Searching crystals of three elements for a given effective hole mass

Which of these 11 crystals of three elements reaches an effective hole mass of 1.4 mₑ, to within 0.1 mₑ? Candidates were calculated one by one, AM05 in VASP 6.6.1. Before these calculations, all crystal structures were relaxed with r2SCAN. Earlier calculations give the following band gaps for the candidates:

| candidate | band gap (eV) |
|---|---|
| Cd4Te3S (Cm) | 0.4 |
| PaYO4 (I4_1/amd) | 2.9 |
| TlAgTe (Pnma) | 0.5 |
| Cu3PS3 (R3c) | 1.2 |
| K3SbS4 (I-43m) | 2.3 |
| CaMg3C8 (Immm) | 1.9 |
| CaSeO4 (I4_1/a) | 3.6 |
| GaAlN2 (Cm) | 3.0 |
| MgCd3O4 (Cmc2_1) | 0.5 |
| In2HgS4 (I-4) | 1.2 |
| LiCu7O4 (C2/m) | 0.9 |

In crystals of three elements, the band gap and effective hole mass have mostly moved together in earlier results: a larger band gap, a larger effective hole mass. That is used to pick the next candidate.

I started with CaSeO4. Result: 6.4 mₑ.

Above target, so the next candidate has a smaller band gap: Cd4Te3S at 0.4 eV. It gives 0.2 mₑ.

Linear estimate from the last two points: band gap about 1.0 eV. Nearest candidate left: LiCu7O4 at 0.9 eV. Result: 0.5 mₑ.

A linear estimate through the last two runs gives about 2.4 eV in band gap. The closest candidate not yet run is K3SbS4, at 2.3 eV. It gives 1.6 mₑ.

Fitting a line through the last two results gives a band gap of roughly 2.0 eV. Of the remaining crystals, CaMg3C8 comes closest with 1.9 eV, and gives 1.4 mₑ.

That is close enough to 1.4 mₑ to be within the tolerance, so this crystal is the one sought.